### CuBr (Pa-3): finding the pressure that gives the wanted maximum zone-centre phonon frequency without LO shift

Question: at which pressure does the maximum zone-centre phonon frequency without LO shift of CuBr (Pa-3) reach 224.51 cm⁻¹, within 2.00 cm⁻¹? Calculations with PBEsol in VASP are used to find out. Calculations are limited to 0, 2, 4 and 6 GPa.

Run 1, at 0 GPa, yields 194.86 cm⁻¹. With the first run at the end of the range and the result too low, the search can only go one way. 2 GPa comes next and gives 210.27 cm⁻¹.

The last two runs, joined by a straight line, put the target near 3.8 GPa. Next is 4 GPa, the nearest available, with 224.17 cm⁻¹. That is within the tolerance of the target, so the search stops here.